The target is a band gap of 1.102 eV, within 0.070 eV. There are 13 crystals that contain indium to choose from. Each is calculated in turn with G0W0@PBE in VASP. The structures used here were relaxed with r2SCAN before these calculations were made.

The mean atomic mass is known for all candidates. It is listed below.

| candidate | structure | mean atomic mass (u) |
|---|---|---|
| AlGaIn4N6 | Cm | 53 |
| AlIn2N3 | Immm | 50 |
| AlIn2As3 | P3m1 | 80 |
| Al3InO6 | R3 | 29 |
| YIn5N6 | P-3m1 | 62 |
| AlIn2Sb3 | Imm2 | 104 |
| AlGaIn2As2P2 | Cmm2 | 67 |
| GaIn3P4 | Amm2 | 67 |
| GaIn3O6 | R3 | 51 |
| YSc2InN4 | P2/m | 44 |
| Ga3InP4 | P-4m2 | 56 |
| AlGaIn2As4 | P-42m | 78 |
| AlInP2 | Cm | 51 |

We choose candidates using a trend in earlier results for crystals that contain indium. In these, the band gap is mostly smaller when the mean atomic mass is higher.

The search begins with GaIn3O6. Its band gap is 2.575 eV. Too high. A crystal with a higher mean atomic mass is next. GaIn3P4 has 67 u and gives 1.150 eV. The value fits the target within the tolerance. The search ends after two runs.